We are looking among 11 sheets that contain iodine for one with an in-plane Young's modulus of 25.6 N/m, to within 1.0 N/m. Each candidate is calculated separately with r2SCAN in VASP 6.6.1.

The following table collects the mean nearest-neighbour distance of the candidates from earlier calculations.

| candidate | mean nearest-neighbour distance (Å) |
|---|---|
| SrSnI2F2 | 2.792 |
| Mg2IBr3 | 2.660 |
| CdI2 | 3.014 |
| BiTeI | 3.126 |
| SbI3 | 3.040 |
| CaSnI2F2 | 2.711 |
| NbS2I2 | 2.488 |
| PbIF | 2.829 |
| BiI3 | 3.098 |
| PbI2 | 3.256 |
| BiSbI6 | 3.049 |

For sheets that contain iodine, earlier results show an in-plane Young's modulus that is mostly lower where the mean nearest-neighbour distance is larger. We let this guide which candidate to try. We start with BiI3, which gives 12.1 N/m. The result is below the target. We move to a smaller mean nearest-neighbour distance and pick PbIF (2.829 Å), which gives 46.7 N/m. A linear estimate from the last two results points to a mean nearest-neighbour distance of about 2.993 Å. The closest remaining candidate is CdI2, at 3.014 Å. It gives 24.3 N/m. No crystal was found in this search. The rule we followed, read together with the values calculated so far, puts the mean nearest-neighbour distance of the wanted crystal between 2.829 Å and 3.014 Å. We have no untried candidate in that interval, so the search stops. Of everything computed, CdI2 came nearest, with 24.3 N/m.